**Tuning the band gap of SiC (wurtzite) by shear strain between [1-100] and [11-20]**

This memo reports a search for the shear strain between [1-100] and [11-20] at which SiC (wurtzite) has a band gap of 1.99 eV, to within 0.01 eV. All runs use PBEsol in the unnamed plane-wave code. Only the following settings can be checked: 0, +1.5, +3 and +4.5 %.

Starting at +4.5 % yields 1.92 eV. The first run used the setting at one end of the range, and its value came out too low. Only settings on one side remain, so +3 % is next. It gives 1.99 eV. Result within tolerance: +3 %, giving 1.99 eV. Runs made: two runs.